My question here is simple: what biaxial strain in the (001) plane brings the volume per atom of MgZn3O4 (I-42m) to 11.817 Å³, give or take 0.005 Å³? To find out, I ran rigid-ion Morse calculations in LAMMPS. The settings available to me were limited to -1.2, 0, +1.2 and +2.4 %.

I started at 0 % and got 11.770 Å³. So far the value was too low. It is well established that stretching a crystal usually gives it more volume, so the next setting to try was +1.2 %, and it gave 11.807 Å³. The last step helped but was not enough. Going on to +2.4 %, I obtained 11.820 Å³. That meets the target: at +2.4 %, the value is 11.820 Å³, after three runs in total.